Among crystals that contain gallium, a crystal with a given mean nearest-neighbour distance

Which of 8 crystals that contain gallium has a mean nearest-neighbour distance of 2.64 Å, within 0.02 Å? The mean nearest-neighbour distance is calculated with PBEsol+D3 in GPAW for one candidate at a time. For every candidate the mean atomic mass is already known, as listed below.

| candidate | mean atomic mass (u) |
|---|---|
| GaBiS3 (R3c) | 75 |
| GaAlSb2 (Pmn2_1) | 85 |
| GaAlAs2 (Pmn2_1) | 62 |
| Ga2CdS4 (spinel) | 54 |
| GaBP2 (R3m) | 36 |
| GaAlN2 (Pmn2_1) | 31 |
| GaAlP2 (Pmn2_1) | 40 |
| Ga4AsPN2 (I-42m) | 52 |

The choice is guided by earlier results for crystals that contain gallium: in these, a higher mean atomic mass mostly comes with a larger mean nearest-neighbour distance.

The search starts with GaBP2, which gives 2.07 Å.

The value falls short, so the choice falls on a higher mean atomic mass: GaBiS3 (75 u) yields 2.46 Å.

With the result below the target, GaAlSb2 is chosen for its higher mean atomic mass of 85 u. It gives 2.64 Å.

Since this is within the tolerance of the target value, this crystal is the one that was looked for, found after three runs.